Here the search runs over 13 crystals of four elements, seeking a formation energy of -0.6089 eV/atom within 0.1000 eV/atom. We compute one candidate at a time, with PBE in VASP.

For reference, the table below lists the mean nearest-neighbour distance of every candidate, taken from earlier calculations.

```json
[
  {"candidate": "YSc2InN4", "structure": "P4mm", "mean nearest-neighbour distance (Å)": 2.25},
  {"candidate": "ZrTi2Ta2N5", "structure": "Immm", "mean nearest-neighbour distance (Å)": 2.17},
  {"candidate": "Al2AgSn2Sb", "structure": "P-6m2", "mean nearest-neighbour distance (Å)": 2.94},
  {"candidate": "Hf2Ta3CrC6", "structure": "Cm", "mean nearest-neighbour distance (Å)": 2.20},
  {"candidate": "ZrSnPb2O6", "structure": "R3m", "mean nearest-neighbour distance (Å)": 2.14},
  {"candidate": "Ba3HfTi2O9", "structure": "P4mm", "mean nearest-neighbour distance (Å)": 2.17},
  {"candidate": "Zr3TiSe2O6", "structure": "Pm", "mean nearest-neighbour distance (Å)": 2.11},
  {"candidate": "In6SbAsP4", "structure": "Cm", "mean nearest-neighbour distance (Å)": 2.61},
  {"candidate": "Al2GaInN4", "structure": "Ama2", "mean nearest-neighbour distance (Å)": 1.94},
  {"candidate": "Zn2Cd3SeS4", "structure": "R3m", "mean nearest-neighbour distance (Å)": 2.48},
  {"candidate": "TiBeCdPb2", "structure": "P4/nmm", "mean nearest-neighbour distance (Å)": 2.71},
  {"candidate": "SmY2ClO4", "structure": "P4/mmm", "mean nearest-neighbour distance (Å)": 2.37},
  {"candidate": "HfMo2SnS8", "structure": "C2/m", "mean nearest-neighbour distance (Å)": 2.45}
]
```

We choose with a rule drawn from earlier results for crystals of four elements: a larger mean nearest-neighbour distance mostly means a higher formation energy. For the first candidate, TiBeCdPb2, the calculation gives 0.3604 eV/atom. The result lies above the target. We therefore move to HfMo2SnS8, with a smaller mean nearest-neighbour distance of 2.45 Å, and obtain -0.7100 eV/atom. From a straight line through the last two results, the target should lie at a mean nearest-neighbour distance of about 2.47 Å. Among the remaining crystals, Zn2Cd3SeS4 is closest with 2.48 Å. Its result is -0.6506 eV/atom. Since the result lies within the tolerance, this is the crystal sought and no further candidates need checking.